# Which of the crystals of space group Cm that contain nitrogen meets a target effective hole mass

The aim is to find, among 8 crystals of space group Cm that contain nitrogen, one with an effective hole mass of 0.52 mₑ, give or take 0.03 mₑ. Candidates are calculated one by one with rev-vdW-DF2 in VASP. Structure relaxation was done separately, with PBE, ahead of the calculations reported here.

For every candidate, earlier calculations provide the band gap, listed below.

| candidate | band gap (eV) |
|---|---|
| ScAlGa2In2N6 | 1.18 |
| ScAl3In2N6 | 1.67 |
| Y2Sc3GaN6 | 0.45 |
| ScGa3In2N6 | 0.96 |
| ScAl2GaIn2N6 | 1.43 |
| Y2Sc3AlN6 | 0.30 |
| Al5GaN6 | 3.60 |
| YAl2In2N5 | 1.15 |

Among crystals of space group Cm that contain nitrogen, a larger band gap has mostly gone with a larger effective hole mass in earlier results. That is used here to pick candidates.

First up is ScAl3In2N6, which gives 1.23 mₑ. That is too high, so a crystal with a smaller band gap is next: Y2Sc3AlN6, whose band gap is 0.30 eV. It gives 0.52 mₑ. That is a match, which ends the search after two runs.